### Search among films that contain bismuth for a specified ionisation energy

This memo reports a search among 13 films that contain bismuth for one with an ionisation energy of 7.28 eV, to within 0.10 eV. Candidates are calculated one after another with PBE using GPAW. Earlier calculations give the band gap for every candidate, as listed below.

\begin{tabular}{lrrr}
\hline
candidate & crystal structure & film & band gap (eV) \\
\hline
Li2ScBiS4(010) & C2/m & 3.8 Å & 2.857 \\
Li2NbBiO6(11-20) & R-3 & 10.5 Å & 0.728 \\
LuYBiAs(11-20) & R3m & 4.2 Å & 0.700 \\
Ga3BiAs2(100) & I-4m2 & 8.5 Å & 0.275 \\
BiAsO4(001) & I4\_1/a & 5.9 Å & 2.522 \\
BiSbSe3(100) & Pnma & 17.4 Å & 0.938 \\
AlGaBiAs(11-20) & R3m & 8.6 Å & 0.631 \\
Sr4Bi2O(100) & I4/mmm & 10.1 Å & 0.159 \\
GaInBi2(11-20) & P3m1 & 7.0 Å & 0.364 \\
CaMg2BiAs(11-20) & – & 10 Å, As at the surface & 0.676 \\
BiSb3Te4S2(010) & Cm & 4.2 Å & 1.465 \\
AlBiO3(11-20) & R3c & 10.8 Å & 2.367 \\
NaBiO2(001) & C2/c & 4.8 Å & 2.360 \\
\hline
\end{tabular}

As earlier results for films that contain bismuth show, a larger band gap usually means a higher ionisation energy. Candidates are chosen with this in mind.

A first calculation for Li2NbBiO6(11-20) returns 7.08 eV.

The value is below target. A larger band gap should help, so BiSbSe3(100) (band gap 0.938 eV) was run next and gives 5.32 eV.

Contrary to the trend, BiSbSe3(100) moves the result away from the target. The search proceeds with band gap as a rough guide only. With the result too low, the search moves to BiAsO4(001), whose band gap is 2.522 eV, a larger value. It yields 7.26 eV.

That matches the target of 7.28 eV, and the search ends after three runs.